The question here is at which strain along [100] under uniaxial stress the volume per atom of Sn2IF3 (Cmcm) reaches 21.78 Å³, within 0.01 Å³. Calculations with PBEsol in GPAW are used to answer it. Runs are possible at -0.5, 0, +0.5 and +1 % and at no other setting.

The search begins at 0 %. The result is 21.74 Å³. With the result too low, the choice of the next setting follows from the fact that stretching a crystal usually gives it more volume. Running +1 % gives 21.83 Å³.

A linear estimate from the last two runs puts the target at about +0.44 %. We run the nearest available setting, +0.5 %, and get 21.78 Å³. This is within the tolerance, so the search ends here after three runs.

For reference, all runs are collected in the following table in the order they were made.

```
strain (%)  volume per atom (Å³)
0                          21.74
1                          21.83
0.5                        21.78
```